### Screening of crystals of space group Pm that contain silicon for a target longitudinal speed of sound

Calculations with SevenNet-l3i5 in SevenNet are used to find, among 9 crystals of space group Pm that contain silicon, a crystal whose longitudinal speed of sound equals 5.6 km/s to within 0.1 km/s. Only one candidate is calculated at a time.

For each candidate, the volume per atom has been obtained in earlier calculations. These values are collected in the table below.

```
candidate	volume per atom (Å³)
HfSi3Ge2C2	16.373
NiPd2IrSi4	14.281
Ni3PtSi3Ge	13.277
Si2Ge11Sn3	25.458
Ni3IrSi4	12.875
Si2GeSnO8	9.483
Ti4W3MoSi8	14.507
NiPt4WMoSi5	14.848
Zr4PdPt3Si4	16.639
```

Among crystals of space group Pm that contain silicon, earlier results indicate that the longitudinal speed of sound is mostly lower where the volume per atom is larger. This trend was used in selecting candidates.

1. The calculation for Zr4PdPt3Si4, chosen as the first candidate, gives 5.1 km/s.
2. This result is too low, so a crystal with a smaller volume per atom is taken next: NiPt4WMoSi5, with a volume per atom of 14.848 Å³. It gives 4.6 km/s.
3. The result for NiPt4WMoSi5 departs from the target despite the rule of thumb. Since the volume per atom is evidently not all that matters, the search is continued with the remaining candidates. Since the value is too low, the search moves to a smaller volume per atom. For Ni3IrSi4, with 12.875 Å³, 5.6 km/s is obtained.

As this value lies within the tolerance of the target, the search among the crystals was concluded with this candidate.